At which biaxial strain in the (001) plane does the band gap of TiNiSn (half-Heusler) reach 0.371 eV, within 0.006 eV? I answer this question with calculations using PBE in GPAW 26.7.0. The available data are limited to the settings 0, +0.75, +1.5 and +2.25 %.

The run at 0 %, with which I began, gives 0.450 eV. I began at one end of the range of settings, and the result there was too high. All remaining candidates lie on the opposite side, so the second run uses +1.5 %. It gives 0.372 eV. That is close enough to 0.371 eV, and the search is complete.